At what share of Sr replaced by Ca does the volume per atom of SrSe (rock salt) reach 26.594 Å³, within 0.200 Å³? Calculations with PBEsol in VASP 6.6.1 answer this. The choice of settings is fixed. Calculations can be done at 0, 25, 75 and 100 %, and at no other values.

At 100 %, the first run gives 25.360 Å³.

Because the first run sat at the end of the range and came out too low, only one side can be searched. 75 % is tried next. It yields 26.583 Å³. This is within the tolerance. The search ends.